The task was to set the biaxial strain in the (0001) plane so that La (P6_3/mmc) had a strain normal to the plane of -0.4 %, within 0.1 %. Calculations with WC in SIESTA answered it. The available settings were -2, -1, +1 and +2 %. No others could be used.

The first run was at -2 %. It gave 0.6 %. We had a value that was too high. The physics was clear: a crystal that is stretched in a plane usually gets thinner across it. So +1 % came next. Its result was -0.4 %. With -0.4 % at +1 %, the target was met. In total we made two runs.